Search among 9 crystals of space group R3m that contain selenium for a density of 5.534 g/cm³, tolerance 0.100 g/cm³. Method: SevenNet-l3i5 in SevenNet, one candidate per run.

The search starts from the known mean atomic mass of each crystal, listed here.

```
candidate    mean atomic mass (u)
Zn4HgTe2Se3                  95.4
Zn7SeS6                      52.1
MgHgTeSe                    107.9
ZnHgSe2                     106.0
MgZn4Se5                     68.1
MgHgSe2                      95.7
Cd7SeS6                      75.6
Hg7SeS6                     119.7
Hg5Te2Se2S                  144.8
```

Earlier results for crystals of space group R3m that contain selenium show that a higher mean atomic mass mostly goes with a higher density. This guides the choice.

The first run is on Hg5Te2Se2S. It gives 7.394 g/cm³.

Too high. We choose MgHgSe2, with a lower mean atomic mass of 95.7 u. It gives 5.476 g/cm³.

This is the crystal in question, and the search is done.